Among 10 films with (010) faces, a crystal with an electron affinity of 4.197 eV, within 0.100 eV, is sought. The candidates are calculated individually with PBE in CP2K. The structures used here are those obtained from an earlier relaxation with PBEsol.

Previous calculations give the following band gaps for the candidates.

| candidate | crystal structure | film | band gap (eV) |
|---|---|---|---|
| Al5As3P2(010) | Cm | 5.9 Å | 0.295 |
| Hg2SeS(010) | Cm | 8.5 Å | 0.945 |
| BaSrI2F2(010) | P2_1/m | 9.1 Å | 4.245 |
| Nb2O5(010) | Pmmn | 6.4 Å | 1.766 |
| CaH2(010) | Pnma | 7.1 Å | 3.118 |
| Ge3Te2S(010) | Cm | 6.1 Å | 0.519 |
| Sc3InN4(010) | C2/m | 6.4 Å | 1.059 |
| Al3Ga2P4N(010) | Cm | 3.7 Å | 2.357 |
| SiGe5(010) | Imm2 | 6.0 Å, H-capped | 1.333 |
| ScIn2Cu3O6(010) | C2/m | 14.8 Å | 0.612 |

Among films with (010) faces, a larger band gap has in earlier results mostly gone together with a smaller electron affinity. The search makes use of this tendency.

1. The first candidate is BaSrI2F2(010), with an electron affinity of 1.696 eV.
2. The result is too low, so a crystal with a smaller band gap is taken next: SiGe5(010), with a band gap of 1.333 eV. It gives 3.440 eV.
3. Being too low, the last result points to a smaller band gap. Ge3Te2S(010), with 0.519 eV, is calculated next and gives 4.123 eV.

Since the value is sufficiently close to the target of 4.197 eV, this is the crystal that was being looked for. The search required three runs.